The biaxial strain in the (110) plane at which the band gap of Ba2ZrPbO6 (P4/mmm) reaches 1.16 eV, within 0.01 eV, is sought. It is determined by calculations with PBE in GPAW 26.7.0. Runs are limited to the following settings: -1, -0.5, 0, +0.5 and +1 %.

The search is begun at 0 %, where 1.28 eV is found. This is too high. Since one run does not show which direction to take, a second run is made at -1 %, giving 1.39 eV.

From a straight line through the two latest points, the target is expected at about +1.09 %. A run at +1 %, the nearest possible setting, gives 1.16 eV. Accordingly, +1 % is the setting sought, with a value of 1.16 eV.

The calculations referred to above are collected in the table that follows, listed in sequence.

| strain (%) | band gap (eV) |
|---|---|
| 0 | 1.28 |
| -1 | 1.39 |
| 1 | 1.16 |